Which of 12 crystals of space group P-3m1 has a density of 8.9 g/cm³, within 0.1 g/cm³? The density is calculated for one candidate at a time with r2SCAN in the unnamed code. Already available for all candidates is the mean atomic mass, listed here:

| candidate | mean atomic mass (u) |
|---|---|
| TiTl2F6 | 63.40 |
| Li13Sn5 | 37.99 |
| Cd2SnSe3 | 96.74 |
| Mg2PbSe2S | 74.30 |
| SrCd2Sb2 | 111.19 |
| PdPtTe4 | 135.32 |
| YNbBe2SiGe | 50.09 |
| LaMg2In9 | 101.74 |
| CuAgSn2 | 102.21 |
| SrZn2Sb2 | 92.38 |
| CuPd5Sn6 | 108.99 |
| MnCu2N2 | 42.01 |

In earlier results for crystals of space group P-3m1, mean atomic mass and density have mostly risen together, a higher mean atomic mass going with a higher density. This helps decide which candidate to try.

1. The first candidate is SrCd2Sb2, with a density of 6.0 g/cm³.
2. That is too low, so a crystal with a higher mean atomic mass comes next: PdPtTe4, whose mean atomic mass is 135.32 u. It gives 8.8 g/cm³.

This is the crystal the search was looking for, found after two runs.